Screening crystals of space group P6_3/mmc by volume per atom

Which of 13 crystals of space group P6_3/mmc has a volume per atom of 20.6 Å³, within 0.9 Å³? The volume per atom is calculated with MACE-MPA-0 in MACE 0.3.16 for one candidate at a time.

Listed below is the mean atomic mass of every candidate, which is known in advance.

| candidate | mean atomic mass (u) |
|---|---|
| AlW2C | 102 |
| Ga3Ge | 70 |
| LaAs | 107 |
| GaInO3 | 47 |
| CeNiSn | 106 |
| AgBiO2 | 87 |
| LiSiPb | 81 |
| PbSbO2 | 90 |
| CsCaBr3 | 83 |
| Sr4AuPt3As4 | 119 |
| Nb2BAs | 68 |
| GaCuSe2 | 73 |
| Ba3SrNb2O9 | 55 |

Earlier results for crystals of space group P6_3/mmc show that those with a higher mean atomic mass mostly have a larger volume per atom, which guides the choice among these candidates.

Calculated first, LaAs gives 35.4 Å³. With the result above the target, Ga3Ge is chosen for its lower mean atomic mass of 70 u. It gives 19.0 Å³. On a straight line through the two latest results, the target lies near a mean atomic mass of 74 u. Among the remaining candidates, GaCuSe2 (73 u) is closest and yields 23.4 Å³. No crystal was found. According to the guiding rule and the values computed so far, the wanted structure should have a mean atomic mass between 70 u and 73 u, but no untried candidate has a value in that range. The closest result was the 19.0 Å³ obtained for Ga3Ge.